**A crystal with a set substitution energy among zinc-doped crystals**

Goal: among 17 zinc-doped crystals, one with a substitution energy of 1.707 eV, within 0.100 eV. Candidates run one by one with MACE-MPA-0 in MACE. Each candidate already has a calculated change in volume per atom, listed below.

```
candidate	crystal structure	defect	change in volume (%)
HfMoAs4	Cm	Zn-doped, cell of 36 atoms	-0.09
GaInAsP	P3m1	Zn-doped, cell of 36 atoms	0.14
Al2InP3	P3m1	Zn-doped, cell of 24 atoms	0.05
KMgF3	cubic perovskite	Zn-doped, cell of 35 atoms	0.93
Al2GaP3	Cm	Zn-doped, cell of 24 atoms	0.54
SrYCuSe3	Cmcm	Zn-doped, cell of 36 atoms	0.18
AlAgTe2	P3m1	Zn-doped, cell of 36 atoms	-0.23
AlGaB2N4	P3m1	Zn-doped, cell of 32 atoms	0.30
NaLi6Sc	R-3m	Zn-doped, cell of 32 atoms	-1.39
AlCo2Si2	P-3m1	Zn-doped, cell of 45 atoms	0.26
Ga3Pt5	Cmmm	Zn-doped, cell of 32 atoms	-0.21
AlIn3P4	P-42m	Zn-doped, −2.4% biaxial strain in the (001) plane, cell of 32 atoms	0.10
Hf4Al3	P6/mmm	Zn-doped, cell of 28 atoms	-0.18
CoTe2	Pnnm	Zn-doped, cell of 24 atoms	3.36
Zr2InC	P6_3/mmc	Zn-doped, cell of 32 atoms	-0.69
AlGaO3	R-3	Zn-doped, cell of 40 atoms	0.80
MgGa2O4	Imma	Zn-doped, cell of 56 atoms	0.52
```

The choice is guided by earlier results for zinc-doped crystals: where the change in volume per atom is larger, the substitution energy is mostly higher.

The first candidate, Zn-doped AlIn3P4, gives 0.730 eV. That is too low, so the next candidate has a larger change in volume per atom: Zn-doped KMgF3, with 0.93 %. It gives 3.637 eV. By a straight line through the last two points, the target lies near 0.38 % in change in volume per atom. Zn-doped AlGaB2N4 (0.30 %) is nearest and gives 0.774 eV. Linear estimate from the last two results: change in volume per atom about 0.51 %. Closest remaining is Zn-doped MgGa2O4, at 0.52 %, giving 1.754 eV. That meets the target. The search ends with this crystal after four runs.